A Debye temperature of 478.60 K, within 10.00 K, is the target of this search among 12 crystals of space group F-43m. For each candidate, the Debye temperature is obtained from a separate r2SCAN calculation in VASP 6.6.1. The mean atomic mass of each candidate is already known and is listed in the following table.

| candidate | mean atomic mass (u) |
|---|---|
| BeWO4 | 42.81 |
| TiMnIrGe | 91.91 |
| CsRbPtI6 | 130.54 |
| SiGeO4 | 27.45 |
| TiInFeCo | 69.37 |
| Mg4SiSnO8 | 26.57 |
| GeSnO4 | 42.56 |
| TiAlFeCo | 47.41 |
| CaMgFeH6 | 14.03 |
| TiSiO4 | 23.32 |
| HfMnIrGe | 124.57 |
| MgAl4CdO8 | 26.62 |

For crystals of space group F-43m, it is known from earlier results that a higher mean atomic mass is mostly accompanied by a lower Debye temperature. This trend is used to select the next candidate.

As the first candidate, HfMnIrGe is calculated, and its Debye temperature comes out as 349.52 K. A lower mean atomic mass is sought in the next candidate because the last result lies below the target. This leads to TiMnIrGe, with 91.91 u, which gives 448.91 K. Drawing a straight line through the last two points, the target should sit near a mean atomic mass of 82.15 u. TiInFeCo is nearest among those left, with 69.37 u, and comes out at 488.22 K. The search is complete after three runs: TiInFeCo gives 488.22 K, which meets the target of 478.60 K.